Among 11 films with (11-20) faces, one with a surface energy of 1.27 J/m² ± 0.10 J/m² is to be found. PET-MAD-S 1.6 calculations in UPET are made for one candidate at a time.

From earlier calculations, the following values of mean nearest-neighbour distance are available for the candidates:

```
candidate          crystal structure   film  mean nearest-neighbour distance (Å)
TaVC2(11-20)                    R-3m  6.2 Å                                2.004
Pb2SeS(11-20)                   R-3m  4.2 Å                                2.736
La2Au2SnAs(11-20)              P-6m2  4.7 Å                                2.826
Al2CS(11-20)                     R3m  5.2 Å                                1.986
ScVC2(11-20)                    R-3m  7.7 Å                                2.045
AlCu(11-20)                  WC type  5.5 Å                                2.469
AlGaSbP(11-20)                  P3m1  4.1 Å                                2.375
CuAgBr2(11-20)                   R3m  6.3 Å                                2.464
Y2ScGaN4(11-20)                  R3m  4.9 Å                                2.040
Zn2HgTe2Se(11-20)               P3m1  4.3 Å                                2.530
MgSiN2(11-20)                   R-3m  5.7 Å                                1.832
```

For films with (11-20) faces, earlier results indicate that the surface energy is mostly lower when the mean nearest-neighbour distance is larger. This trend was applied when selecting candidates.

1. The first candidate is MgSiN2(11-20), for which 1.87 J/m² is obtained.
2. The result is above the target. TaVC2(11-20), whose mean nearest-neighbour distance is larger (2.004 Å), is calculated next, and 3.46 J/m² is obtained.
3. Against the rule of thumb, TaVC2(11-20) led further from the target, which shows that more than the mean nearest-neighbour distance matters. The search is continued nonetheless. Since the value is too high, a larger mean nearest-neighbour distance is looked for. Pb2SeS(11-20) (2.736 Å) is chosen and gives 0.22 J/m².
4. The linear estimate from the last two results is a mean nearest-neighbour distance of about 2.499 Å. The remaining candidate nearest to that is AlCu(11-20), at 2.469 Å, and it gave 1.34 J/m².

This crystal matches the target of 1.27 J/m² within the tolerance and is taken as the result of the search.